Finding the pressure that gives Mo (bcc) a chosen product of resistivity and mean free path

We want the pressure at which Mo (bcc) has a product of resistivity and mean free path of 5.687 ×10⁻¹⁶ Ω m², with a tolerance of 0.030 ×10⁻¹⁶ Ω m². Each run is a PBEsol calculation in Quantum ESPRESSO 7.5. Only the following settings can be used in a run: 0, 5, 10 and 20 GPa.

We start at 20 GPa. The result is 5.321 ×10⁻¹⁶ Ω m². The result of the first run, made at the edge of the range of settings, was below the target. This leaves settings on one side only. Of these, 10 GPa is run next, with the result 5.564 ×10⁻¹⁶ Ω m².

A linear estimate from the last two runs puts the target near 4.9 GPa. We use the closest available setting, 5 GPa. It gives 5.701 ×10⁻¹⁶ Ω m². The result meets the target of 5.687 ×10⁻¹⁶ Ω m² within the tolerance. The search stops here.